**Selecting a crystal from crystals of space group Pm-3m that contain fluorine by its longitudinal speed of sound**

To find which of 12 crystals of space group Pm-3m that contain fluorine reaches a longitudinal speed of sound of 2.692 km/s within 0.100 km/s, the candidates are calculated in turn with PBEsol in VASP.

Before the search begins, the mean nearest-neighbour distance of each candidate is taken from earlier calculations and listed in the table that follows.

```
candidate,mean nearest-neighbour distance (Å)
Li4ClF3,2.190
Ba3PbF8,2.599
Ca3PbF8,2.386
Rb4IF3,3.191
HgPb3F8,2.466
Cs4H3F,3.072
CsK3F4,2.768
Cs3RbF4,2.943
K4Br3F,3.186
Rb4Br3F,3.334
Sr3CaF8,2.421
RbNa3F4,2.516
```

Among crystals of space group Pm-3m that contain fluorine, a larger mean nearest-neighbour distance has mostly gone with a lower longitudinal speed of sound in earlier results. This trend guides the choice of candidates.

The search begins with RbNa3F4, which gives 4.762 km/s.

Since the value is too high, a candidate with a larger mean nearest-neighbour distance is chosen next. This is K4Br3F, whose mean nearest-neighbour distance is 3.186 Å, and its result is 3.300 km/s.

To bring the value down, the next candidate should have a larger mean nearest-neighbour distance. The choice is Rb4Br3F, at 3.334 Å, which gives 2.749 km/s.

This crystal is the one that was looked for, so the search ends here.